# Tuning the maximum zone-centre phonon frequency without LO shift of Si3Ge (P2/m) by biaxial strain in the (100) plane

Using GPAW with r2SCAN, we search for the biaxial strain in the (100) plane giving Si3Ge (P2/m) a maximum zone-centre phonon frequency without LO shift of 526.26 cm⁻¹, within 1.00 cm⁻¹. Runs can only be done at -2.4, -1.6, -0.8 and 0 %.

First, at -0.8 %: 508.99 cm⁻¹.

That is too low, and one run does not show which way to go, so a second run follows at -2.4 %. It gives 526.26 cm⁻¹. The target of 526.26 cm⁻¹ is thus met within the tolerance after two runs.